**Finding the strain along [110] under uniaxial stress that gives Li3Sb (Fm-3m) a chosen minimum direct gap**

I tried to determine the strain along [110] under uniaxial stress at which Li3Sb (Fm-3m) reaches a minimum direct gap of 2.321 eV, allowing a deviation of 0.007 eV. All runs were done with PBEsol in Quantum ESPRESSO. The settings available to me were -1.6, -0.8, 0, +0.8 and +1.6 %, and no others.

I began with a run at 0 %, which gave 2.428 eV. Since the result was too high and a single run did not show the direction, I ran a second calculation at +0.8 %, which gave 2.375 eV. From a linear estimate based on the last two runs, the target should be at about +1.62 %. I ran the closest available setting, +1.6 %, and got 2.320 eV. Since this lies within the tolerance, I took it as the final result and stopped.